Let's find the biaxial strain in the (100) plane at which the volume per atom of AlIn3N4 (Pm) hits 13.761 Å³, within 0.030 Å³. We use Quantum ESPRESSO 7.5 with PBEsol for each run. The list of possible settings is short: -1.5, -0.75, 0, +0.75 and +1.5 %. Nothing outside that list can be run.

Starting at +1.5 %, we get 14.300 Å³.

The value so far is too high. We know that stretching a crystal usually gives it more volume, so the next setting should be on the side this points to. That is 0 %, and it gives 14.032 Å³.

Putting a straight line through the last two results puts the target at roughly -1.52 %. The closest setting is -1.5 %, and there we get 13.758 Å³.

This result is close enough to the target of 13.761 Å³, which ends the search.